### Determination of the pressure at which ScAl2 (cubic Laves) attains a target lattice parameter a

The aim was to find the pressure for which the lattice parameter a of ScAl2 (cubic Laves) equals 7.386 Å to within 0.010 Å. To this end, PBEsol calculations were run with VASP. The accessible settings are restricted to 0, 3, 6 and 9 GPa, and no runs are possible at any other value.

Initially, 0 GPa was used, and 7.530 Å was obtained. A value that is too high has been obtained up to this point. Since pressure usually shortens the lattice parameters, the setting 3 GPa is selected next, and the result is 7.454 Å. Drawing a straight line through the last two points yields about 5.7 GPa for the target. The next run was therefore performed at 6 GPa, giving 7.386 Å. The tolerance is met, and the search is concluded with three runs in total.